Locating the biaxial strain in the (0001) plane at which HfS2 (CdI2 type) reaches a set volume per atom

For HfS2 (CdI2 type), we look for the biaxial strain in the (0001) plane at which the volume per atom equals 20.34 Å³ to within 0.03 Å³. Each run uses LDA in SIESTA 5.4.2. The setting can take the values -1, -0.5, 0, +0.5 and +1 %, and runs at intermediate settings are not possible.

A first run at 0 % yields 20.50 Å³. The current result is too high, and stretching a crystal usually gives it more volume. The search accordingly continues with -1 % and obtains 20.18 Å³. From the last two runs, a linear estimate gives -0.50 %. At -0.5 %, the closest available setting, the result is 20.34 Å³. This is within the tolerance, so the search stops here.